### Strain along [1-100] under uniaxial stress needed to reach a target transverse strain in Ga3InP4 (R3m)

At which strain along [1-100] under uniaxial stress does the transverse strain of Ga3InP4 (R3m) reach -0.61 %, within 0.06 %? This is answered here by calculations with GFN1-xTB in tblite 0.8.0. The runs were limited to -2.4, -1.2, +1.2 and +2.4 %, and any answer has to be chosen from among these settings.

A first calculation at +1.2 % yields -0.31 %.

The value so far is too high. Since a crystal that is stretched in one direction usually shrinks across it, the next setting to try is +2.4 %, which gives -0.61 %.

The value of -0.61 % at +2.4 % meets the target of -0.61 %, so the search is complete after two runs.